**Biaxial strain in the (001) plane required for a target mean nearest-neighbour distance in Cr2Tl (I4/mmm)**

For Cr2Tl (I4/mmm), runs with PBE in CP2K 2026.2 were used to locate the biaxial strain in the (001) plane that gives a mean nearest-neighbour distance of 2.5665 Å ± 0.0020 Å. Results exist for the settings -3, -1.5, 0, +1.5 and +3 % only. Intermediate settings were not computed.

At 0 %, the initial calculation yields 2.5766 Å.
As stretching a crystal usually moves its atoms apart, and the value obtained so far was too high, the search continued with -1.5 %. The result was 2.5675 Å.
This is within the tolerance, and the search ends here.